The question is at what thickness of a hydrogen-capped film with (110) faces the minimum direct gap of SiGe (zinc blende) equals 2.85 eV, give or take 0.06 eV. Each run is an HSE06@PBE calculation in GPAW. Before the calculations, each structure was relaxed with PBEsol. Calculations can be done at 3.9, 5.9, 7.8 and 9.8 Å and at no other setting.

A first run at 5.9 Å comes out at 2.16 eV. That is too low. One run alone does not tell which way to go, so the next is at 3.9 Å. It gives 2.86 eV. This meets the target, and we stop.